For V2ZnO6 (C2/m), the question was at which pressure its band gap would equal 2.301 eV, to within 0.008 eV. Runs with r2SCAN in VASP were made to answer it. Only the settings 0, 2, 4, 6 and 8 GPa were available for the runs.

The first run, at 2 GPa, gave 2.386 eV. The value lay above the target, but one run did not indicate the direction of change. A second run at 6 GPa gave 2.325 eV. A straight line through the last two runs reached the target at about 7.6 GPa. The nearest available setting was 8 GPa, which gave 2.300 eV. The search was therefore finished, having reached 2.301 eV within the tolerance.

The runs were recorded as follows, listed in the order of execution.

```json
[
  {"pressure (GPa)": 2, "band gap (eV)": 2.386},
  {"pressure (GPa)": 6, "band gap (eV)": 2.325},
  {"pressure (GPa)": 8, "band gap (eV)": 2.300}
]
```